Searching crystals of space group P3m1 for a given elastic constant C13

The aim is to find, among 10 crystals of space group P3m1, one with an elastic constant C13 of 31 GPa (tolerance 5 GPa). Each candidate is calculated in turn with PET-OMat-S in UPET.

For reference, here is the mean nearest-neighbour distance of every candidate, taken from earlier calculations:

```
candidate    mean nearest-neighbour distance (Å)
ZnCd5Te4Se2                               2.7407
NiPdRuSi6                                 2.3960
CoCuPt                                    2.5625
AgAuPdSn                                  2.7597
Nb4WCN4                                   2.2129
Ge4SnC3                                   1.9921
Ta2ReMoP4                                 2.4811
GaTlBi2                                   2.8661
MgCdSnS3                                  2.7313
CoNiPd                                    2.5049
```

In crystals of space group P3m1, the mean nearest-neighbour distance and elastic constant C13 have mostly moved in opposite directions in earlier results: a larger mean nearest-neighbour distance, a lower elastic constant C13. That is used to pick the next candidate.

ZnCd5Te4Se2 first: 24 GPa. That is below target. Next is CoCuPt, with a smaller mean nearest-neighbour distance of 2.5625 Å. Result: 109 GPa. Linear estimate from the last two points: mean nearest-neighbour distance about 2.7260 Å. Nearest candidate left: MgCdSnS3 at 2.7313 Å. Result: 45 GPa. Nothing found. Going by the data collected and the rule the search follows, the window for mean nearest-neighbour distance is 2.7313 Å to 2.7407 Å, and no remaining candidate sits inside it. The nearest value came from ZnCd5Te4Se2: 24 GPa.